Which biaxial strain in the (001) plane gives the wanted volume per atom for AlRu (CsCl type)

The task is to find the biaxial strain in the (001) plane at which the volume per atom of AlRu (CsCl type) reaches 12.967 Å³, within 0.040 Å³. Calculations with r2SCAN in VASP answer it. Settings are fixed in advance. They are -3, -1.5, 0, +1.5 and +3 %, and runs are possible at these only.

At 0 %, the first calculation gives 13.262 Å³. So far the result is too high. Since stretching a crystal usually gives it more volume, the search moves to −1.5 %. That run gives 13.047 Å³.

The value moved toward the target but stopped short. So the next run goes further, to −3 %. The result is 12.845 Å³. The search ends without a match. The results for −3 % and −1.5 % bracket 12.967 Å³. No setting lies between them. Neither is close enough. The best is −1.5 %, which gives 13.047 Å³. A line through both results crosses the target near −2.1 %.